# Matching a required maximum zone-centre phonon frequency without LO shift within a set of crystals of space group Amm2

For 12 crystals of space group Amm2, the aim is to find one with a maximum zone-centre phonon frequency without LO shift of 631.84 cm⁻¹ (tolerance 20.00 cm⁻¹). The maximum zone-centre phonon frequency without LO shift was obtained one candidate at a time, using PET-OMat-S in UPET. For each candidate, bulk modulus is already known from earlier calculations and is listed here:

| candidate | bulk modulus (GPa) |
|---|---|
| ZrHf2MoO8 | 175.4 |
| CuAuPt4Sn2 | 155.4 |
| La2Ni5Cu5 | 115.6 |
| Zn3GaNi3As | 114.4 |
| RuWO5 | 186.4 |
| Ta2VCN2 | 278.7 |
| Zr2HfNi3 | 141.3 |
| Co3Cu3W2 | 215.9 |
| NbWMoC3 | 329.5 |
| MnFeCo3Pd3 | 139.3 |
| TiNbSi4 | 143.5 |
| W3Mo2N5 | 355.9 |

The choice was guided by a trend seen in earlier results for crystals of space group Amm2: a higher bulk modulus mostly comes with a higher maximum zone-centre phonon frequency without LO shift. The search begins with Co3Cu3W2. Its maximum zone-centre phonon frequency without LO shift comes out as 259.11 cm⁻¹. This is too low, so a crystal with a higher bulk modulus is taken next: NbWMoC3, with a bulk modulus of 329.5 GPa. It gives 623.18 cm⁻¹. This crystal meets the tolerance and is the one that was looked for.